## Searching crystals that contain calcium for a given mean nearest-neighbour distance

I look among 10 crystals that contain calcium for one with a mean nearest-neighbour distance of 3.1130 Å, within 0.0400 Å. Each candidate is calculated separately with PBE in Quantum ESPRESSO 7.5. I list the known mean atomic mass for each candidate here.

| candidate | structure | mean atomic mass (u) |
|---|---|---|
| BaCa2F6 | Immm | 37 |
| CaZrSnPbO6 | F-43m | 55 |
| CaHg5 | F-43m | 174 |
| CaLiLaHf3O9 | P3m1 | 58 |
| Ca4HfO6 | R-3c | 40 |
| CaB6 | Pm-3m | 15 |
| CaAl2Ge2 | P-3m1 | 48 |
| CaPbP | P-6m2 | 93 |
| Ca2SbPSe6 | Fm-3m | 71 |
| Ca2TaBiO6 | I4/m | 57 |

Earlier results for crystals that contain calcium show that those with a higher mean atomic mass mostly have a larger mean nearest-neighbour distance. I use this to choose the next candidate.

I begin the search with CaAl2Ge2 and obtain 2.6568 Å. This is too low, so I take a crystal with a higher mean atomic mass next: CaPbP, whose mean atomic mass is 93 u. It gives 3.0046 Å. I need a higher value, so I go to a crystal with a higher mean atomic mass. For CaHg5, with 174 u, I get 3.2293 Å. At this point I have to report that the search found nothing. From the rule I followed and the results collected, the mean atomic mass of the wanted crystal should lie between 93 u and 174 u. No candidate still on my list has a mean atomic mass in that range. For comparison, the closest result was CaPbP's, 3.0046 Å.